To find the share of Ru replaced by Rh at which Ru (fcc) attains a bulk modulus of 333.67 GPa, within 2.00 GPa, we performed a series of PBEsol calculations with the unnamed code. Since runs are possible only at 0, 25, 50, 75 and 100 %, the answer is restricted to these values.

Starting at 50 %, we obtain 322.00 GPa. The result lies below the target. Because one run alone does not indicate the direction of change, we carried out a second calculation at 100 %, which yields 296.34 GPa.

A straight line through the last two results reaches the target at about 27 %. The nearest available setting is 25 %, which gives 332.37 GPa. This is close enough to the target of 333.67 GPa to fall within the tolerance, which ended the search.

A complete record of the runs discussed above is given in the table that follows, in the order of their execution.

```json
[
  {"share replaced (%)": 50, "bulk modulus (GPa)": 322.00},
  {"share replaced (%)": 100, "bulk modulus (GPa)": 296.34},
  {"share replaced (%)": 25, "bulk modulus (GPa)": 332.37}
]
```